Search for a target Debye temperature among crystals of space group P2/m that contain iron

The aim is to find which of 11 crystals of space group P2/m that contain iron has a Debye temperature of 458.3 K, within 6.0 K. The Debye temperature is calculated for one candidate at a time with MACE-MPA-0 in MACE.

Earlier calculations provide the mean nearest-neighbour distance for all candidates, as listed below.

```
candidate    mean nearest-neighbour distance (Å)
MnFe2Co2Ni7                                 2.49
MnFe2Ni3                                    2.52
Fe3NiPt3Ir                                  2.63
FeNiPdPt                                    2.66
Fe2CoPt                                     2.61
MnFe3                                       2.44
Fe5Co2NiPt2                                 2.54
FeNiS4                                      2.22
Fe3Co2Ni7                                   2.49
ZnGaFe6                                     2.50
ZnFe6Ge                                     2.49
```

Earlier results for crystals of space group P2/m that contain iron show that those with a larger mean nearest-neighbour distance mostly have a lower Debye temperature. This was used to guide the choice.

1. The first candidate is FeNiPdPt, with a Debye temperature of 356.0 K.
2. The value is under the target. Next is ZnGaFe6, whose mean nearest-neighbour distance is smaller, at 2.50 Å. The result is 402.4 K.
3. The value is below the target, and MnFe3, with a smaller mean nearest-neighbour distance of 2.44 Å, is tried next. It gives 462.3 K.

With this result the search is complete: this crystal is the one required.